Find, among 12 point defects in crystals that contain silicon, one with a defect formation energy of 5.196 eV within 0.300 eV. Each candidate is calculated in turn with PBE+D3(BJ) in VASP. Start from maximum shift of a host atom, known for each candidate from earlier calculations.

| candidate | crystal structure | defect | max. shift of a host atom (Å) |
|---|---|---|---|
| SiSnSe2S2 | Pm | Se interstitial, cell of 25 atoms | 0.706 |
| Hg2SiO4 | Fddd | O vacancy, cell of 27 atoms | 0.714 |
| SiP2 | Pbam | Si vacancy (site 1 of 2), cell of 47 atoms | 1.197 |
| MgAl2SiO6 | P-3m1 | Mg vacancy, cell of 39 atoms | 0.117 |
| SiSnS4 | P-4m2 | Si vacancy, cell of 23 atoms | 0.477 |
| ZnAl2SiO6 | P-3m1 | Zn vacancy, cell of 39 atoms | 0.081 |
| Be2SiGeAs4 | I-4 | Si vacancy, cell of 39 atoms | 0.246 |
| Si3As2O9 | P6_3/m | O vacancy (next to 1 As and 1 Si), cell of 27 atoms | 0.403 |
| SiC | P6_3mc | Si vacancy (site 2 of 2), cell of 31 atoms | 0.295 |
| ZnSiN2 | R3m | H interstitial, cell of 29 atoms | 0.240 |
| SiSe2 | Ibam | O interstitial, cell of 37 atoms | 0.753 |
| MgSiO3 | R3c | Mg vacancy, cell of 39 atoms | 0.134 |

For point defects in crystals that contain silicon, earlier results show that those with a larger maximum shift of a host atom mostly have a lower defect formation energy, so the choice follows maximum shift of a host atom.

First, the Si vacancy in SiC. Its defect formation energy comes out as 7.101 eV. This is too high, so a crystal with a larger maximum shift of a host atom comes next: the Si vacancy in SiSnS4, with a maximum shift of a host atom of 0.477 Å. It gives 5.199 eV. This is the one looked for. It agrees with 5.196 eV within the tolerance.